## Setting the band gap of SiO2 (P3_221) by variation of strain along [1-100] under uniaxial stress

At which strain along [1-100] under uniaxial stress does the band gap of SiO2 (P3_221) reach 5.610 eV, within 0.005 eV? This is determined by calculations with PBEsol in VASP 6.6.1. Calculations can be carried out at -3, -1.5, 0, +1.5 and +3 % and at no other settings.

A first run at 0 % gives 5.696 eV. Above target. To learn the direction, −3 % is tried next: 5.723 eV. The last step went the wrong way, so +1.5 %, on the other side, is tried next. It gives 5.662 eV. The value moved toward the target without reaching it. At +3 %, further along, 5.613 eV is obtained. This falls within the tolerance, so no further settings were tried.